# Strain along [100] under uniaxial stress and the band gap of Ge4TeSe2S (Pm)

This section determines the strain along [100] under uniaxial stress at which Ge4TeSe2S (Pm) has a band gap of 0.609 eV, within 0.007 eV, using rev-vdW-DF2 in VASP. For this search, the permitted settings are -2, -1, 0, +1 and +2 % and no others.

The first run, at +1 %, gives 0.696 eV. With the value above the target and only one run so far, a second run at 0 % is needed. It yields 0.648 eV.

The last two runs, joined by a straight line, point to about −0.8 %. Taking the nearest setting, −1 %, gives 0.606 eV. The target of 0.609 eV is met within the tolerance, and no further runs are needed.

In the table that follows, each run is given in the order in which it was performed.

| strain (%) | band gap (eV) |
|---|---|
| 1 | 0.696 |
| 0 | 0.648 |
| −1 | 0.606 |